**Finding a suitable minimum direct gap among crystals that contain aluminium**

Among 13 crystals that contain aluminium, we search for one whose minimum direct gap equals 3.547 eV to within 0.100 eV. Each candidate is calculated in turn with r2SCAN in VASP. The structures used here had previously been relaxed with PBEsol. We start from the mean atomic mass of the candidates, which is known and listed here.

```
candidate            mean atomic mass (u)
AlGaO3 (R32)                           29
Al4GaBN6 (P3m1)                        23
ZnAlGaO4 (R3m)                         32
Ta3Al3N8 (Pm)                          53
Al2InP3 (Cm)                           44
Al2HgS4 (spinel)                       55
AlB2AsP2 (Imm2)                        31
AlSb (wurtzite)                        74
Al2GaB3N6 (Cm)                         20
Al3Ga4SbAs6 (I-4m2)                    67
Al5InN6 (P3m1)                         28
AlInO3 (R32)                           38
AlIn3P4 (P3m1)                         62
```

Earlier results for crystals that contain aluminium show that those with a higher mean atomic mass mostly have a smaller minimum direct gap. This trend guides the choice among the candidates.

1. The search starts with Ta3Al3N8, whose minimum direct gap is found to be 2.830 eV.
2. This is too low, so a crystal with a lower mean atomic mass is chosen next: Al2InP3, with a mean atomic mass of 44 u. It gives 2.201 eV.
3. Against the guiding tendency, Al2InP3 ends up further from the target, a reminder that the mean atomic mass is not all that counts. We carry on. As the value is too low, the next candidate should have a lower mean atomic mass. For AlGaO3, with 29 u, the calculation gives 4.986 eV.
4. A linear estimate from the last two results suggests a mean atomic mass near 37 u. The closest remaining candidate is AlInO3, with 38 u, which yields 3.546 eV.

Since this result falls within the tolerance, this is the crystal that was sought, found after four runs.